Which of 10 selenium-doped crystals had a substitution energy of 2.6 eV, to within 0.1 eV, was determined by calculating one candidate at a time with MACE-MPA-0 in MACE. The following table gives the change in volume per atom of the candidates, as found in earlier calculations.

| candidate | crystal structure | defect | change in volume (%) |
|---|---|---|---|
| SrS | rock salt | Se-doped, cell of 54 atoms | 0.5 |
| ZrSO | P4/nmm | Se-doped, cell of 24 atoms | 1.0 |
| Li2Fe2AsP | P4mm | Se-doped, cell of 24 atoms | 0.6 |
| LaFe4P12 | Im-3 | Se-doped, cell of 34 atoms | 1.0 |
| TaWCN | Pmm2 | Se-doped, cell of 32 atoms | 3.8 |
| ZrSn3S8 | R-3m | Se-doped, cell of 24 atoms | 1.1 |
| AlIn3Sb3N | R3m | Se-doped, +1.2% biaxial strain in the (0001) plane, cell of 32 atoms | 2.7 |
| Zr3CN | R3c | Se-doped, cell of 30 atoms | 3.7 |
| ScAlN2 | R-3m | Se-doped, cell of 28 atoms | 5.8 |
| Ac2BrClO2 | P4mm | Se-doped, cell of 24 atoms | 1.9 |

In earlier results for selenium-doped crystals, those with a larger change in volume per atom had mostly shown a higher substitution energy. The candidates were selected on this basis. The search started with Se-doped Zr3CN, for which the result was 2.3 eV. This was too low, so a crystal with a larger change in volume per atom came next: Se-doped TaWCN, with 3.8 %. It gave 2.6 eV. This was the crystal that had been looked for, and the search ended.